## Finding the pressure that gives GePbP2 (R3m) the wanted density

Which pressure gives GePbP2 (R3m) a density of 5.64 g/cm³, within 0.05 g/cm³? Calculations with rev-vdW-DF2 in VASP will tell us. Here the choice is fixed in advance: a run is possible at 0, 1.5, 3 and 6 GPa and at no other setting.

At 0 GPa, the first calculation comes out at 5.11 g/cm³.

We are too low at this point. The physics helps here: pressure raises the density. So we move to 3 GPa, and that gives 5.62 g/cm³.

That is within the tolerance, so we stop.